The task is to identify which of 13 crystals of three elements has a volume per atom of 26.18 Å³, within 0.70 Å³. The volume per atom is calculated with PBE in VASP, one candidate at a time.

For all candidates, the mean atomic mass is available in advance, as shown below.

```json
[
  {"candidate": "PdRuSi2", "structure": "Pmc2_1", "mean atomic mass (u)": 66},
  {"candidate": "BaCu2As2", "structure": "C2/m", "mean atomic mass (u)": 83},
  {"candidate": "PdIrGe", "structure": "P4/nmm", "mean atomic mass (u)": 124},
  {"candidate": "Zn3HgTe4", "structure": "R3m", "mean atomic mass (u)": 113},
  {"candidate": "Fe5AgAu4", "structure": "Imma", "mean atomic mass (u)": 117},
  {"candidate": "TmNi9Si2", "structure": "I4_1/amd", "mean atomic mass (u)": 63},
  {"candidate": "Mg14SiAs", "structure": "Amm2", "mean atomic mass (u)": 28},
  {"candidate": "HgCdTe2", "structure": "P2", "mean atomic mass (u)": 142},
  {"candidate": "Fe4Te7S", "structure": "R3", "mean atomic mass (u)": 96},
  {"candidate": "SnPb5Se6", "structure": "P2/m", "mean atomic mass (u)": 136},
  {"candidate": "FePtSi4", "structure": "R-3m", "mean atomic mass (u)": 61},
  {"candidate": "In2SbAs", "structure": "C222", "mean atomic mass (u)": 107},
  {"candidate": "DyCr4Al8", "structure": "I4/mmm", "mean atomic mass (u)": 45}
]
```

In earlier results for crystals of three elements, the crystals with a higher mean atomic mass mostly also have a larger volume per atom. The search makes use of this.

1. For DyCr4Al8, the first candidate, the volume per atom comes out as 15.49 Å³.
2. As the result falls short of the target, the next candidate should have a higher mean atomic mass. In2SbAs, at 107 u, is chosen and yields 25.94 Å³.

Accordingly, this is the crystal sought, and the search is concluded.